The task: among 12 point defects in crystals that contain sulfur, find one whose change in volume per atom is -0.5 %, within 0.1 %. We run MACE-MPA-0 in MACE 0.3.16 for one crystal at a time.

The table below lists the distance to the site's neighbours for every candidate, taken from earlier calculations.

```
candidate     crystal structure                                                               defect  mean distance to neighbours (Å)
CaS                 zinc blende                                           As-doped, cell of 32 atoms                            2.820
Cr2HgS4                  spinel                                           Ga-doped, cell of 28 atoms                            2.380
Nb4PC2S                   P-6m2  N-doped, +2.4% biaxial strain in the (0001) plane, cell of 32 atoms                            2.247
Na4Ag4Te2SeS               I4mm                                           Mn-doped, cell of 24 atoms                            3.025
CsLaS2                     R-3m                                           Sb-doped, cell of 28 atoms                            3.216
InS                        Pnnm                                           Sb-doped, cell of 32 atoms                            2.677
MgZn2CdS4                   R3m                                                              6.25% P                            2.381
Zn7CdS8                    P3m1                                           Li-doped, cell of 64 atoms                            2.362
YS2                        C2/m                                           La-doped, cell of 24 atoms                            2.921
MnCd2S3                    P3m1                                           Se-doped, cell of 24 atoms                            2.620
Hf2S                   P6_3/mmc                                           Nb-doped, cell of 24 atoms                            2.616
NiS                   NiAs type                                                             5.56% Cr                            2.462
```

To choose, we use what earlier results show for point defects in crystals that contain sulfur. Those with a larger distance to the site's neighbours mostly have a larger change in volume per atom as well.

First candidate: Se-doped MnCd2S3. Its change in volume per atom is 1.2 %. The result is too high. We move to a smaller distance to the site's neighbours and take N-doped Nb4PC2S (2.247 Å). It gives -0.4 %. It meets the target within the tolerance. We have found our crystal.